## Pressure and the mean nearest-neighbour distance of MgZnO2 (R3m)

The aim was to find the pressure at which the mean nearest-neighbour distance of MgZnO2 (R3m) reached 1.9751 Å, within 0.0030 Å. Each run was a PET-OMat-S calculation in UPET. Runs were possible only at 0, 3, 6 and 12 GPa.

A first run was made at 6 GPa, giving 1.9629 Å. The last value was too low. The next setting, 0 GPa, was taken from the side indicated by the fact that pressure usually brings the atoms closer together, and the run gave 1.9929 Å. The straight line through the two latest points met the target at about 3.6 GPa. At 3 GPa, the nearest available setting, the result was 1.9771 Å. The result matched the target of 1.9751 Å within the tolerance, and no further runs were made.